We look for the strain along [100] under uniaxial stress that brings the band gap of Mg2Zn2Si4P3N5 (P1) to 2.56 eV, to within 0.02 eV, with HSE06 calculations run in the unnamed plane-wave code. Structures were relaxed beforehand with PBE. Runs can be done only at -2, -1, 0, +1 and +2 %.

At 0 %, the first result is 2.67 eV. The value is too high, and with only one run the direction is open, so a second run is made at -2 %. Result: 2.44 eV.

The linear estimate from the last two runs is about -1.0 %, so the next run is at -1 %, the closest available setting: 2.56 eV. That meets the target 2.56 eV within the tolerance. Search complete after three runs.